Runs with EAM in LAMMPS are used to find a crystal with a shear modulus of 65 GPa, within 2 GPa. There are 13 crystals of space group P4/mmm that contain copper to choose from, and they are calculated one at a time. The following table gives the volume per atom of each candidate. The values come from earlier calculations.

```
candidate   volume per atom (Å³)
Fe6NiCu                    11.84
Al9CuAg2                   16.32
Co2NiCu                    11.23
Ti2AlCu                    16.03
Zr2CuPt                    18.00
NiCu                       11.34
NiCu2Ag                    13.33
FeCu                       11.99
Fe4CoNi2Cu                 11.51
AlCuPt6                    14.46
Fe2NiCu                    11.65
Co3NiCu4                   11.40
FeCo2Cu                    11.45
```

The choice of candidates is guided by earlier results. For crystals of space group P4/mmm that contain copper, those with a larger volume per atom mostly have a lower shear modulus. A first calculation for FeCu yields a shear modulus of 34 GPa. The result is too low. So the search turns to a smaller volume per atom. The choice is Co2NiCu, at 11.23 Å³. Its result is 69 GPa. By a straight line through the last two points, the target lies near a volume per atom of 11.32 Å³. Of the candidates left, NiCu is closest, with 11.34 Å³. It yields 75 GPa. The result for NiCu departs from the expected trend. The volume per atom does not account for everything. Further candidates follow. A result that high called for a larger volume per atom. The next candidate, Fe2NiCu, with a volume per atom of 11.65 Å³, gave 45 GPa. Too low a value calls for a smaller volume per atom. The next candidate is FeCo2Cu, at 11.45 Å³. The result is 52 GPa. The target is higher than this. A smaller volume per atom is needed. Co3NiCu4, with 11.40 Å³, yields 65 GPa. The result matches the target of 65 GPa within the tolerance. The search ends with this crystal.